Among 16 crystals of space group Imm2, we look for one whose volume per atom is 33.2 Å³, to within 0.8 Å³. Each candidate is calculated in turn with MACE-MPA-0, using MACE. For every candidate the mean atomic mass is already known, and the table below lists it.

```
candidate   mean atomic mass (u)
Nb6AsP5                    65.60
Na2Sb2SeO3                 52.06
SiPb2                     147.49
Zn2BeO3                    31.29
MgZn2Se3                   65.33
HfTiNb2Si8                 53.07
Al2In3Sb5                 100.72
NaInCuS3                   49.59
GaIn2B2Sb5                 92.98
Al3SbAs2                   58.76
YHfFe2Co2                  82.83
GaIn4P5                    68.39
La2AgSi2Pb                108.18
RbK3Te4Se                  88.01
Zn3SeO2                    51.18
GaIn4As3P2                 81.57
```

Within crystals of space group Imm2, earlier results show a higher mean atomic mass mostly paired with a larger volume per atom, and this is what guides the choice here. First we calculate GaIn2B2Sb5, which gives 26.9 Å³. To bring the value up, we move to a higher mean atomic mass and take Al2In3Sb5, at 100.72 u. The calculation gives 33.4 Å³. Since the result is within the tolerance, the search has found its crystal.